At which biaxial strain in the (001) plane does the volume per atom of InAs (zinc blende) reach 29.625 Å³, within 0.050 Å³? I answer this with PBE+D3 calculations in CP2K 2026.2. The available settings are -2, -1, 0, +1 and +2 %, and I have no runs between them.

At -2 %, the first result is 28.589 Å³. So far the result is too low, and stretching a crystal usually gives it more volume. I therefore tried -1 % next and got 28.866 Å³. A linear estimate gives about +1.7 %. The nearest setting to that is +2 %, where the result is 29.598 Å³. It meets the target of 29.625 Å³ within the tolerance, so I made no further runs.